## Finding the thickness of a film with (001) faces that gives HfC (rock salt) a chosen surface energy

The aim is to find the thickness of a film with (001) faces at which HfC (rock salt) has a surface energy of 1.724 J/m², to within 0.002 J/m². Each trial setting is calculated with PBE using GPAW. Runs are available at 4.7, 9.3, 14 and 18.6 Å and at no other settings.

We begin at 9.3 Å and obtain 1.750 J/m². The result is higher than wanted. Which way to move is not yet known from one run, so the next calculation is at 14 Å. It gives 1.724 J/m². With this result inside the tolerance, we stop after two runs.